Setting the band gap of SnO2 (I4_1/amd) through control of biaxial strain in the (001) plane

The question addressed here is at which biaxial strain in the (001) plane the band gap of SnO2 (I4_1/amd) equals 1.42 eV to within 0.01 eV. Calculations with PBEsol in VASP are used to answer it. The available runs are restricted to the settings -1.2, 0, +1.2 and +2.4 %.

A first calculation at 0 % gives 1.49 eV. The value is too high, but one run alone does not indicate the direction of change, so a second run follows at +2.4 %, giving 1.36 eV. The last two results, joined by a straight line, reach the target at roughly +1.3 %. At +1.2 %, the nearest available setting, the result is 1.42 eV. This lies within the tolerance, and the search is complete after three runs.